Task: find the biaxial strain in the (001) plane at which the strain normal to the plane of Ti3NbC4 (Pmmm) reaches -1.284 %, within 0.100 %. Calculations with PBEsol in GPAW answer this. Only the following settings are available for runs: -2.4, -1.2, +1.2 and +2.4 %.

Starting at -1.2 % gives 0.704 %.

The current value is too high, and a crystal that is stretched in a plane usually gets thinner across it. The search therefore moves to +2.4 %. The result there is -1.240 %.

This is close enough to -1.284 %. The search is complete.